### How to pick, from crystals that contain lanthanum, a crystal with a chosen formation energy

We want to find, among 15 crystals that contain lanthanum, a crystal with a formation energy of −2.3282 eV/atom, allowing 0.1000 eV/atom either way. The formation energy is calculated for one candidate after another with PBE in VASP. The table below lists the mean nearest-neighbour distance of each candidate, taken from earlier calculations.

```
candidate	mean nearest-neighbour distance (Å)
La2FeMoGe2 (P-4m2)	2.76
CaLaScO4 (I4mm)	2.12
LaScBi2O6 (R3)	2.21
CsLaAl2Ge2 (Pmm2)	2.82
La3AlC (Pm-3m)	2.82
LaNdH6 (R-3m)	2.34
NaLaHfPbO6 (F-43m)	2.23
LaPO4 (Cmcm)	1.77
LaFeBiO (P4/nmm)	2.56
Sr2LaIn (Heusler)	3.68
LaZn2InAs (P4/nmm)	2.77
LaTiRuSnO6 (F-43m)	2.13
La2ZrPbO6 (R-3)	2.22
La4As3N (Pm-3m)	3.01
La2Ir2I (P6_3/mmc)	2.98
```

A useful pattern from earlier results: among crystals that contain lanthanum, a larger mean nearest-neighbour distance mostly comes with a higher formation energy. We will use this as a guide.

Our first calculation is for Sr2LaIn, with a result of 0.0323 eV/atom. To bring the value down toward the target, we try LaFeBiO, with a smaller mean nearest-neighbour distance of 2.56 Å. The result is −1.4765 eV/atom. From a linear estimate through the last two points, the target lay near a mean nearest-neighbour distance of 1.93 Å. The nearest candidate left was LaPO4, with 1.77 Å. Its result was −2.6882 eV/atom. A linear estimate from the last two results suggests a mean nearest-neighbour distance of about 2.00 Å. Among the crystals still left, CaLaScO4 is nearest, at 2.12 Å. Its result is −3.2572 eV/atom. For CaLaScO4 the value went the wrong way, which the rule of thumb did not predict. This shows the mean nearest-neighbour distance is only part of the story, and the search continues. Since the value falls short, we look for a larger mean nearest-neighbour distance. LaNdH6 has 2.34 Å, and its result is −0.5759 eV/atom. If the mean nearest-neighbour distance and the result were linked by a straight line, the target would sit at about 2.20 Å. We choose LaScBi2O6, whose mean nearest-neighbour distance of 2.21 Å is closest, and get −2.3104 eV/atom. We are now close enough to the target of −2.3282 eV/atom, and this crystal is the one we wanted.